### Screening crystals of space group Imm2 by transverse speed of sound

This entry identifies which of 11 crystals of space group Imm2 has a transverse speed of sound of 2.51 km/s, within 0.08 km/s. It calculates the transverse speed of sound for one candidate at a time with PET-OMat-S in UPET 0.3.1. For each candidate, the mean nearest-neighbour distance is already known from earlier calculations:

| candidate | mean nearest-neighbour distance (Å) |
|---|---|
| Sc2AlN3 | 1.987 |
| AlGa4Sb5 | 2.691 |
| TiNbMo2 | 2.716 |
| GaIn4Sb2P3 | 2.630 |
| HfTaNbC3 | 2.256 |
| TaNbSb2 | 2.805 |
| Hg5TeSe2S2 | 2.683 |
| GaIn2SbAs2 | 2.592 |
| ZrV2CN2 | 2.070 |
| AlGa4AsP4 | 2.397 |
| GaFe2N3 | 1.861 |

In earlier results for crystals of space group Imm2, the transverse speed of sound is mostly lower when the mean nearest-neighbour distance is larger. The candidates are chosen with this in mind.

The first candidate is AlGa4AsP4. Its transverse speed of sound is 3.46 km/s. Since the value lies above the target, the search picks TiNbMo2, whose mean nearest-neighbour distance of 2.716 Å is larger. It gives 2.43 km/s. With this match, the search concludes after two runs.